At which strain along [110] under uniaxial stress does the transverse strain of RbZn4As3 (P4/mmm) reach 0.6 %, give or take 0.1 %? Calculations with PBEsol in VASP can answer that. Runs are possible at -1.6, -0.8, +0.8 and +1.6 %, and at no other settings.

The search opens at +0.8 %, with a result of -0.3 %.

The value so far is too low. Since a crystal that is stretched in one direction usually shrinks across it, the next setting to try is -0.8 %, which gives 0.3 %.

A straight line through the last two runs reaches the target at about -1.60 %. The nearest available setting is -1.6 %, which gives 0.6 %.

With this result inside the tolerance, the search is complete after three runs.

For reference, here are all the runs, in the order they were carried out.

| strain (%) | transverse strain (%) |
|---|---|
| 0.8 | -0.3 |
| -0.8 | 0.3 |
| -1.6 | 0.6 |